Calculations with PBEsol in VASP 6.6.1 were used to find the share of Sc replaced by Al at which YSc4N5 (I4/m) attains a volume per atom of 11.35 Å³, within 0.10 Å³. Runs are restricted to the settings 0, 25, 50, 75 and 100 %.

A first run was made at 0 % and gave 11.84 Å³.

Since the first run, at the outermost setting, gave too high a value, only one direction was left open. Accordingly, 50 % was examined next, and 10.87 Å³ was obtained.

A straight line through the last two runs reaches the target at about 25 %. The nearest available setting, 25 %, gave 11.39 Å³.

The search was concluded at 25 %, where 11.39 Å³ meets the target, after three runs.